### Finding the pressure at which HfNb3N4 (R-3m) reaches a chosen mean nearest-neighbour distance

Using VASP 6.6.1 and PBEsol, we look for the pressure at which the calculated mean nearest-neighbour distance of HfNb3N4 (R-3m) equals 2.185 Å, allowing a deviation of 0.001 Å. For this task, the runs have been set up at 0, 2, 4, 6 and 8 GPa and at no other settings.

We begin with a run at 8 GPa, which gives 2.181 Å. Our current result is too low, and we know that pressure usually brings the atoms closer together. This tells us which side of the range to search, and the next run, with 4 GPa, gives 2.189 Å. Fitting a straight line through the last two runs, we expect the target at about 6.0 GPa, so the next run is at 6 GPa, the nearest possible setting. It gives 2.185 Å. This result is within the tolerance, which completes the search.